### How the pressure must be set to reach the wanted Fermi velocity in NiAgAsCl (R3m)

Task: determine the pressure for which the Fermi velocity of NiAgAsCl (R3m) equals 2.91 ×10⁵ m/s to within 0.06 ×10⁵ m/s, using PBE+rVV10L calculations in VASP 6.6.1. Restrict the search to 0, 5, 10 and 20 GPa, since these are the only settings at which runs can be carried out.

At 0 GPa the result is 2.58 ×10⁵ m/s. Since the first run was already at an end of the range and came out too low, all remaining settings lie on one side. 10 GPa is next and gives 3.17 ×10⁵ m/s.

A straight line through the last two runs reaches the target at about 5.6 GPa. The nearest available setting is 5 GPa, which gives 2.88 ×10⁵ m/s. This is within the tolerance of the target, so the search ends here.

All the runs mentioned so far are given in the table below, in the order of calculation.

| pressure (GPa) | mean Fermi velocity (×10⁵ m/s) |
|---|---|
| 0 | 2.58 |
| 10 | 3.17 |
| 5 | 2.88 |